### Search over biaxial strain in its plane for a target mean nearest-neighbour distance in CuTe2Cl (single layer)

At which biaxial strain in its plane does the mean nearest-neighbour distance of CuTe2Cl (single layer) come to 2.4275 Å, within 0.0009 Å? This is determined by calculations with PET-MAD-S 1.6+D3(BJ) in UPET 0.3.1. The available settings are limited to 0, +1.2, +2.4 and +3.6 %, and no runs are possible in between.

The initial calculation is made at +3.6 % and returns 2.4304 Å.

Status: the value is too high. It is known that stretching a crystal usually moves its atoms apart. Setting +2.4 % lies on the side this indicates, and its result is 2.4257 Å. The search stops here without a result inside the tolerance. The target, 2.4275 Å, falls between the values from the neighbouring settings +2.4 % and +3.6 %. Setting +2.4 % gives the closest value, 2.4257 Å. By linear interpolation, the target would be reached at about +2.9 %.